The biaxial strain in the (10-10) plane at which the Fermi velocity of Ta2CS (R-3m) reaches 5.923 ×10⁵ m/s, within 0.002 ×10⁵ m/s, was sought by calculations at the PBE level with VASP. The calculations were based on structures relaxed in advance with PBEsol. Runs are available at -3.6, -2.4, -1.2 and 0 % only.

Initially, 0 % was used, and 5.675 ×10⁵ m/s was obtained. A value below the target was obtained in the first run, which used a setting at one end of the range. The search is therefore continued on the one remaining side, with -2.4 %. The result is 5.918 ×10⁵ m/s. As the last step fell short in the correct direction, the next run was performed at -3.6 %. It gave 5.924 ×10⁵ m/s. This lies within the tolerance, and the search is ended. Interpolation between the runs places the exact target of 5.923 ×10⁵ m/s at about -3.40 %.